Which of 14 crystals that contain oxygen has an effective electron mass of 0.21 mₑ, within 0.02 mₑ? To find out, the effective electron mass is calculated with LDA in SIESTA for one candidate at a time. Geometries were taken from an earlier relaxation with PBEsol.

For every candidate the minimum direct gap is already known from earlier calculations. The table below collects these values.

| candidate | minimum direct gap (eV) |
|---|---|
| Na6AsPO8 (P23) | 3.208 |
| Mg2HgO3 (P-3m1) | 1.196 |
| Nb2O5 (Pmm2) | 2.002 |
| SiGeSn2O8 (I-4) | 1.409 |
| MgZn6CdO8 (Cm) | 0.919 |
| Ba2CaHf3O9 (Cmmm) | 3.687 |
| HfSiGe2O8 (Pmmm) | 1.276 |
| Mg4ZnO5 (Immm) | 3.595 |
| SrHf2SnO6 (P4/mmm) | 2.825 |
| ScGaCu2O4 (P312) | 1.728 |
| Sr2ZrHfO6 (I4/m) | 3.829 |
| Li2TaNbO6 (R-3) | 2.897 |
| CaHfO3 (P4mm) | 3.905 |
| BaZr2PbO6 (Pmm2) | 3.439 |

Within crystals that contain oxygen, earlier results show the effective electron mass mostly rising as the minimum direct gap does, so that a larger minimum direct gap points to a larger effective electron mass. This guides the selection.

The search starts with Mg4ZnO5. Its effective electron mass is 0.33 mₑ. Since the value exceeds the target, the search moves to SrHf2SnO6, whose minimum direct gap of 2.825 eV is smaller. Its result is 0.63 mₑ. Against expectation, the calculation for SrHf2SnO6 leads away from the target. Since the minimum direct gap does not account for everything, more candidates have to be tried. With the last value too high, MgZn6CdO8 is taken next, as its minimum direct gap (0.919 eV) is smaller. The calculation yields 0.16 mₑ. Fitting a straight line to the last two results gives about 1.122 eV as the minimum direct gap for the target. With 1.196 eV, Mg2HgO3 is the nearest candidate left, and it comes out at 0.22 mₑ. With this result inside the tolerance, the search among the crystals stops here.